Sought: a crystal among 10 crystals that contain arsenic with a mean nearest-neighbour distance of 2.514 Å, to within 0.007 Å. Calculations use PBE+D3 in CP2K, one candidate after another. The known mean atomic masses of the candidates are listed below.

```json
[
  {"candidate": "BAs (zinc blende)", "mean atomic mass (u)": 42.87},
  {"candidate": "Al4BiAs3 (P3m1)", "mean atomic mass (u)": 67.71},
  {"candidate": "GaIn3As2P2 (P-4m2)", "mean atomic mass (u)": 78.25},
  {"candidate": "Al3In5Sb4As2P2 (Cm)", "mean atomic mass (u)": 84.62},
  {"candidate": "AlIn3SbAs3 (R3m)", "mean atomic mass (u)": 89.75},
  {"candidate": "Al4As3P (Cm)", "mean atomic mass (u)": 45.46},
  {"candidate": "Al3BSb2As2 (Pmm2)", "mean atomic mass (u)": 60.64},
  {"candidate": "CdAs2 (I4_122)", "mean atomic mass (u)": 87.42},
  {"candidate": "GaInSbAs (R3m)", "mean atomic mass (u)": 95.31},
  {"candidate": "GaIn3As4 (P-43m)", "mean atomic mass (u)": 89.23}
]
```

Earlier results for crystals that contain arsenic show that those with a higher mean atomic mass mostly have a larger mean nearest-neighbour distance, and this guides the choice.

CdAs2 comes first. Its mean nearest-neighbour distance is 2.558 Å. That lies above the target. Choosing a lower mean atomic mass leads to GaIn3As2P2, at 78.25 u, which gives 2.550 Å. Too high, so the search moves to a lower mean atomic mass. Al4BiAs3, at 67.71 u, gives 2.509 Å. This crystal is the one that was looked for, so the search ends here.